Among 11 crystals that contain titanium, a crystal with a density of 5.137 g/cm³, within 0.300 g/cm³, was sought by calculating the density of one candidate after another with r2SCAN in the unnamed code.

The table below gives the known mean atomic mass of every candidate.

| candidate | structure | mean atomic mass (u) |
|---|---|---|
| ZrTiN2 | C2/m | 41.78 |
| Ti3InN | Pm-3m | 54.49 |
| HfTi7Si8 | Pm | 46.14 |
| HfTiGe2O6 | P4/mmm | 46.76 |
| Ti4SN4O | Cm | 29.56 |
| Ti2NbAlC2 | P3m1 | 39.94 |
| HfTiSbP | P6_3mc | 94.77 |
| Ti3Pb2O8 | C2/m | 52.77 |
| TiW2CN2 | Amm2 | 75.93 |
| Ti2CdSi | I4/mmm | 59.06 |
| TiTa2CN2 | P-6m2 | 74.97 |

In earlier results for crystals that contain titanium, the mean atomic mass and the density mostly rise together, and this relation guided which candidate came next.

A calculation for Ti3InN, the first candidate, yields 6.186 g/cm³. This is too high, so a crystal with a lower mean atomic mass is taken next: HfTiGe2O6, with a mean atomic mass of 46.76 u. It gives 6.174 g/cm³. As the value is above the target, ZrTiN2 is chosen next for its lower mean atomic mass of 41.78 u, and it gives 6.380 g/cm³. For ZrTiN2, the value went in the opposite direction to that expected, so the mean atomic mass alone does not determine the outcome. Since the value exceeds the target, the next candidate is Ti4SN4O, whose mean atomic mass is lower at 29.56 u. Its result is 2.933 g/cm³. According to a linear estimate, the target corresponds to a mean atomic mass of about 37.37 u. The candidate closest to this among those left is Ti2NbAlC2 (39.94 u), with a result of 5.123 g/cm³. Its result meets the target of 5.137 g/cm³ within the tolerance, which identifies it as the crystal sought.